**The strain along [110] under uniaxial stress at which AlSb (zinc blende) reaches a given transverse strain**

This part of the data set asks at which strain along [110] under uniaxial stress the transverse strain of AlSb (zinc blende) reaches 0.358 %, within 0.050 %. The answer comes from calculations with PET-OMAD-S in UPET. Calculations exist at -1.5, -0.75, +0.75 and +1.5 %. Settings in between were not run.

The first setting tried is +0.75 %, and the result is −0.225 %. So far the value is too low. It is known that a crystal that is stretched in one direction usually shrinks across it. This points to −1.5 % as the next setting, and the run there gives 0.495 %. A straight line through the last two runs reaches the target at about −1.07 %. The nearest available setting is −0.75 %, which gives 0.250 %. Between the neighbouring settings −1.5 % and −0.75 %, the result passes through the target of 0.358 %. Neither of the two results is within the tolerance, however, so no setting is accepted. The closest result comes from −0.75 % and is 0.250 %. A linear estimate places the target at about −1.08 %.